Using GPAW with PBE, we search for the pressure that brings the lattice parameter c of CaC2 (I4/mmm) to 6.16 Å within 0.01 Å. Calculations are available only at 0, 5, 10 and 15 GPa.

We begin at 0 GPa and obtain 6.39 Å. The result so far is too high. Given that pressure usually shortens the lattice parameters, 10 GPa is run next and yields 6.22 Å.

The linear estimate is about 13.5 GPa. Its nearest available setting, 15 GPa, returns 6.16 Å. This is within tolerance, and the search ends.

Below, each run is listed in the order in which it was made.

| pressure (GPa) | c (Å) |
|---|---|
| 0 | 6.39 |
| 10 | 6.22 |
| 15 | 6.16 |